Which of the crystals that contain indium has the wanted minimum direct gap

So here's the problem: of 13 crystals that contain indium, which one has a minimum direct gap of 0.67 eV, to within 0.05 eV? We'll compute the minimum direct gap one candidate at a time, with LDA in VASP.

The mean atomic mass of every candidate is known in advance, so here it is.

<table>
<tr><th>candidate</th><th>structure</th><th>mean atomic mass (u)</th></tr>
<tr><td>ScInN2</td><td>P3m1</td><td>46.95</td></tr>
<tr><td>Al2InP3</td><td>I-4m2</td><td>43.62</td></tr>
<tr><td>AlInAs2</td><td>P-4m2</td><td>72.91</td></tr>
<tr><td>AlGa6InAs6P2</td><td>Cm</td><td>66.98</td></tr>
<tr><td>MgIn2SiO6</td><td>I4/m</td><td>37.80</td></tr>
<tr><td>GaInP2</td><td>Pmn2_1</td><td>61.62</td></tr>
<tr><td>GaIn7As2P6</td><td>Pm</td><td>75.57</td></tr>
<tr><td>AlGaIn2O6</td><td>R3</td><td>42.23</td></tr>
<tr><td>Zn2AlInO5</td><td>P6_3/mmc</td><td>39.17</td></tr>
<tr><td>Ga5InAs3P3</td><td>P3m1</td><td>65.09</td></tr>
<tr><td>Ga2InP3</td><td>Imm2</td><td>57.86</td></tr>
<tr><td>Ga7InN8</td><td>P3m1</td><td>44.68</td></tr>
<tr><td>AlIn3P4</td><td>Cm</td><td>61.92</td></tr>
</table>

Earlier results for crystals that contain indium show that those with a higher mean atomic mass mostly have a smaller minimum direct gap. That gives us a way to choose the next candidate.

We start with Ga7InN8, and its minimum direct gap comes out at 0.97 eV. Since that's too high, we look for a higher mean atomic mass. For Ga2InP3 the mean atomic mass is 57.86 u, and the result is 1.27 eV. Against what the rule of thumb suggests, Ga2InP3 takes us further from the target, which shows the mean atomic mass isn't the whole story. We're over the target, so the next candidate should have a higher mean atomic mass. AlInAs2 has 72.91 u, and it comes out at 0.69 eV. This result falls within the tolerance, which makes this crystal the one being looked for.